### Searching among crystals of four elements for a given Debye temperature

The question is which of 8 crystals of four elements has a Debye temperature of 140 K to within 10 K. The Debye temperature is obtained candidate by candidate from SevenNet-0 calculations in SevenNet 0.13.0.

From earlier calculations, the mean nearest-neighbour distance of each candidate is already known, and the values are listed below.

| candidate | structure | mean nearest-neighbour distance (Å) |
|---|---|---|
| Fe2RuBiO6 | R3 | 2.058 |
| PdPtTeSe | Pmm2 | 2.505 |
| BaHf2SnO6 | P4/mmm | 2.254 |
| CaNi4Si2Pb | P-6m2 | 2.479 |
| YSc2InN4 | C2/m | 2.285 |
| CaTa2SnO7 | Imma | 2.078 |
| Mg3CoSi2O8 | Pmc2_1 | 1.774 |
| Cr3FeCo2O8 | R-3m | 2.011 |

Since earlier results for crystals of four elements show that a larger mean nearest-neighbour distance mostly comes with a lower Debye temperature, we choose the next candidate with this in mind.

Beginning with Fe2RuBiO6, we find a Debye temperature of 337 K. The result is too high, so we pick YSc2InN4, which has a larger mean nearest-neighbour distance of 2.285 Å. Its calculation gives 556 K. The result for YSc2InN4 moved away from the target, against the rule of thumb, so the mean nearest-neighbour distance is not all that counts. The search continues nonetheless. Since the result is above the target, we turn to a crystal with a larger mean nearest-neighbour distance, namely PdPtTeSe (2.505 Å). It gives 134 K. This crystal satisfies the target of 140 K, which ends the search.